### Biaxial strain in the (0001) plane and the minimum direct gap of MgZnO2 (R-3m)

In this example, runs with r2SCAN in the unnamed code are made at different settings of biaxial strain in the (0001) plane until the minimum direct gap of MgZnO2 (R-3m) lies within 0.010 eV of 3.884 eV. The structures were not relaxed with the method used here but were obtained earlier with PBEsol. Only the settings -4.5, -3, -1.5 and 0 % can be computed.

The first run, at -4.5 %, gives 3.943 eV. An extreme setting was used first, and the value it produced is above the target. Because no setting lies further out, the search proceeds inward to -1.5 %, which gives 3.797 eV. A straight line through the last two runs reaches the target at about -3.3 %. The nearest available setting is -3 %, which gives 3.880 eV. This is within the tolerance, so the search ends.